# Search over thickness of a film with (001) faces for a chosen mean nearest-neighbour distance of NiSi (P2_13)

This search sought the thickness of a film with (001) faces giving NiSi (P2_13) a mean nearest-neighbour distance of 2.3335 Å, within 0.0004 Å. All runs used PBE with VASP 6.6.1. Runs were possible only at 4.5, 6.8, 9 and 11.3 Å.

The first run, at 11.3 Å, gave 2.3344 Å.
Since the opening run sat at the edge of the available settings and came out too high, only one direction was left to search. 9 Å followed and returned 2.3334 Å.
The tolerance was met at this point, and the search for 2.3335 Å was complete.